Task: find the biaxial strain in the (001) plane at which the in-plane stress of BP (zinc blende) reaches -7.30 GPa, within 1.00 GPa. We answer this with PBEsol calculations in GPAW. Only the settings -2.4, -1.2, +1.2 and +2.4 % can be used for the runs.

At -1.2 %, the first run gives -4.88 GPa. The value so far is too high. Since more stretching needs more tensile stress, we move to -2.4 %. It gives -10.18 GPa. The target -7.30 GPa lies between the results for -2.4 % and -1.2 %. These two settings are neighbours. Neither result is within the tolerance. The closest is -1.2 %, with -4.88 GPa. A straight line between the two results reaches the target at about -1.7 %.